The aim is to find the biaxial strain in the (001) plane at which InAs (zinc blende) has a maximum zone-centre phonon frequency without LO shift of 197.4 cm⁻¹ (tolerance 0.3 cm⁻¹). Calculations were run with PBE in VASP. The available settings are limited to -2, -1, 0, +1 and +2 %.

The search begins at 0 %, which yields 198.2 cm⁻¹.

As the result exceeds the target and one run cannot indicate the way to go, a further calculation is done at +1 %, with a result of 196.8 cm⁻¹. The search closes with no setting found. +1 % gives the closest result, 196.8 cm⁻¹, and is one of the two neighbouring settings 0 % and +1 % whose results bracket 197.4 cm⁻¹. Joining those results with a straight line gives about +0.6 % for the target.